This section seeks the biaxial strain in the (001) plane that brings the minimum direct gap of SiGeN2O (Cc) to 3.181 eV within 0.050 eV, using a series of LDA calculations in CP2K. Prior to these calculations, all structures were relaxed with PBE. The set of settings at which calculations were possible is limited to -3, -1.5, 0, +1.5 and +3 %.

A first run is made at 0 %, giving 3.754 eV. As the value is too high and the direction of change is not yet known, a further calculation is performed at +1.5 %. It gives 3.471 eV.

A straight line through the last two results reaches the target at about +3.0 %. The nearest available setting is +3 %, which gives 3.155 eV. Since this agrees with the target of 3.181 eV to within the tolerance, the search concludes after three runs.

The following table gathers the runs described in this section, listed in the order in which they were performed.

| strain (%) | minimum direct gap (eV) |
|---|---|
| 0 | 3.754 |
| 1.5 | 3.471 |
| 3 | 3.155 |